We ask at which strain along [0001] under uniaxial stress the volume per atom of LiIO3 (P6_3) reaches 13.118 Å³, within 0.020 Å³, and answer this with PBEsol calculations in VASP 6.6.1. No settings other than 0, +1, +2 and +3 % were considered in the runs.

The first run, at 0 %, gives 12.803 Å³. The current value is too low, and the physics offers a clear guide here: stretching a crystal usually gives it more volume. Following this, the search turns to +2 %, where the value is 13.015 Å³.

A straight line through the last two runs reaches the target at about +3.0 %. The nearest available setting is +3 %, which gives 13.122 Å³. The value falls within the tolerance, and the search stops here, having used three runs.

Taken together, the runs described above are shown in the table that follows, in the order they were completed.

```
strain (%)  volume per atom (Å³)
0                         12.803
2                         13.015
3                         13.122
```